At what pressure does the minimum direct gap of Zn4SiGeSn2O12 (R3) reach 1.698 eV, to within 0.020 eV? In this example we answer that question with PBE calculations in VASP 6.6.1. Runs are possible at 0, 2.5, 5 and 10 GPa, and at no other settings in between or beyond these.

Starting at 0 GPa, we obtain 1.470 eV. Our first run sat at one end of the range of settings, and the value it gave was too low. The only way forward is towards the other end, so we try 2.5 GPa next and obtain 1.587 eV. The last two runs define a straight line, which crosses the target near 4.9 GPa. The closest setting on offer is 5 GPa. It gives 1.699 eV. This is near enough to 1.698 eV, so we stop after three runs.